Task: find which of 11 films that contain copper has a surface energy of 0.50 J/m², within 0.03 J/m². Surface energy calculated one candidate at a time with PET-MAD-S 1.6+D3(BJ) in UPET.

Candidates with their mean nearest-neighbour distance, as calculated before:

| candidate | crystal structure | film | mean nearest-neighbour distance (Å) |
|---|---|---|---|
| CuAgBrCl(11-20) | P3m1 | 6.0 Å | 2.3695 |
| Cu2SiS3(100) | Cmc2_1 | 16.2 Å | 2.1575 |
| AlCuS2(110) | I-42d | 3.8 Å | 2.2061 |
| GaCu2BSe4(100) | I-4 | 10.8 Å | 2.1611 |
| InCuO2(10-10) | R-3m | 6.8 Å | 1.8697 |
| CuInS2(110) | I-42d | 3.9 Å | 2.3038 |
| CuI(110) | zinc blende | 8.4 Å | 2.5420 |
| GaCuSe2(110) | I-42d | 7.9 Å | 2.3564 |
| AlCuTe2(11-20) | P3m1 | 8.5 Å | 2.5649 |
| GaCuS2(110) | I-42d | 5.7 Å | 2.2186 |
| InCuSe2(110) | I-42d | 4.2 Å | 2.4353 |

Among films that contain copper, those with a larger mean nearest-neighbour distance have mostly had a lower surface energy in earlier results, so the search uses mean nearest-neighbour distance as a guide.

The first candidate, GaCuSe2(110), gives 0.59 J/m². Above target. The next candidate, InCuSe2(110), has a larger mean nearest-neighbour distance of 2.4353 Å and returns 0.49 J/m². Accepted as the crystal looked for. Total: two runs.